Searching among crystals of three elements for a given minimum direct gap

Which of the 8 crystals of three elements has a minimum direct gap of 0.565 eV, within 0.100 eV? We calculate the minimum direct gap of one candidate after another with r2SCAN in the unnamed plane-wave code. Each candidate has already had its volume per atom calculated, and these earlier results are summarised below.

```
candidate,volume per atom (Å³)
In5As2P3 (I-4m2),26.8
Cd3TeSe2 (P3m1),30.9
MgZn2Se3 (Pmm2),23.9
Al5In3N8 (Pm),12.2
RbYTe2 (P6_3/mmc),37.6
CaTiO3 (P4mm),11.7
MgSiO3 (R-3),8.8
Ag2SO4 (Fddd),13.7
```

Within crystals of three elements, those with a larger volume per atom have in earlier results mostly shown a smaller minimum direct gap, so the volume per atom serves as a guide when choosing among the candidates.

For the first candidate, CaTiO3, the calculation gives 3.311 eV. Since the result is above the target, we turn to a crystal with a larger volume per atom, namely In5As2P3 (26.8 Å³). It gives 0.616 eV. This is the crystal we were looking for, so the search ends here after two runs.